The aim was to find the biaxial strain in the (0001) plane at which the Fermi velocity of MgCuO2 (P-6m2) reached 2.956 ×10⁵ m/s, within 0.020 ×10⁵ m/s. This was determined by calculations with PBEsol in Quantum ESPRESSO. Only the settings -1, 0, +1 and +2 % were accessible to the calculations.

At 0 %, the initial calculation yielded 2.893 ×10⁵ m/s.

This was lower than the target. A single result did not show in which direction to move, so the calculation was repeated at -1 %, which gave 3.003 ×10⁵ m/s. Between the neighbouring settings -1 % and 0 % the value passed the target of 2.956 ×10⁵ m/s, yet both results remained outside the tolerance. Setting -1 % gave the closest value, 3.003 ×10⁵ m/s, and a straight line through the two results reached the target near -0.6 %.